**Pressure required for a target product of resistivity and mean free path in W (bcc)**

We want to find the pressure that brings the product of resistivity and mean free path of W (bcc) to 7.42 ×10⁻¹⁶ Ω m², within 0.03 ×10⁻¹⁶ Ω m². The product of resistivity and mean free path is calculated with PBEsol, using Elk 10.4.9. Only the settings 0, 5, 10 and 15 GPa can be used for the calculations.

We start at 0 GPa, which gives 7.87 ×10⁻¹⁶ Ω m². The starting setting sat at the edge of what is available, and the value it produced is too high. That leaves only settings on one side. Running 5 GPa next gives 7.64 ×10⁻¹⁶ Ω m². From the last two runs, a linear estimate places the target near 9.8 GPa. The run at 10 GPa, the nearest available setting, gives 7.41 ×10⁻¹⁶ Ω m². With this result inside the tolerance, the search for 7.42 ×10⁻¹⁶ Ω m² is complete after three runs.